The strain along [001] under uniaxial stress at which the volume per atom of YRu2P2 (I4/mmm) comes to 15.36 Å³, within 0.02 Å³, is sought. Calculations were performed with r2SCAN in VASP. No settings other than -2, -1, 0, +1 and +2 % were considered in the calculations.

The search is started at 0 %, where 15.56 Å³ is obtained. The next run used -2 %, which gave 15.37 Å³. This setting was chosen on the side indicated by physics, since stretching a crystal usually gives it more volume and the preceding value was too high. The target of 15.36 Å³ is met at -2 %, with 15.37 Å³, after two runs.